We ask at which pressure the density of GaAlAs2 (P3m1) reaches 4.431 g/cm³ within 0.006 g/cm³, and answer this with PBE calculations in GPAW. We compute this quantity only at 0, 0.5, 1, 1.5 and 2 GPa.

We start at 0 GPa and obtain 4.305 g/cm³. Because pressure raises the density and the present value is too low, we choose 1 GPa as the next setting. It gives 4.369 g/cm³. A linear estimate from the last two runs puts the target near 1.97 GPa, so we run at 2 GPa, the closest available setting, and obtain 4.430 g/cm³. With this value inside the tolerance around the target of 4.431 g/cm³, the search concludes.